### Formation energy screening of crystals of space group Fd-3m

The task is to find which of 9 crystals of space group Fd-3m has a formation energy of -0.38 eV/atom, within 0.05 eV/atom. We calculate the formation energy one candidate at a time with rev-vdW-DF2 in VASP 6.6.1.

We already know the volume per atom of each candidate from earlier calculations, listed here.

| candidate | volume per atom (Å³) |
|---|---|
| CrSe2 | 20.3 |
| MnS2 | 17.4 |
| Sb2O3 | 17.1 |
| MoO2 | 11.4 |
| Bi2O3 | 17.8 |
| SnSe2 | 27.0 |
| CrS2 | 17.2 |
| P2O3 | 16.6 |
| SnS2 | 23.5 |

Within crystals of space group Fd-3m, a larger volume per atom mostly means a higher formation energy, as earlier results show. This trend steers the selection. We start with MoO2, which gives -1.75 eV/atom. Too low. The next choice is SnS2, with a larger volume per atom of 23.5 Å³, and it returns -0.53 eV/atom. Below target. Next comes SnSe2, with a larger volume per atom (27.0 Å³), and the result is -0.35 eV/atom. That value meets the target, which identifies this crystal and ends the search.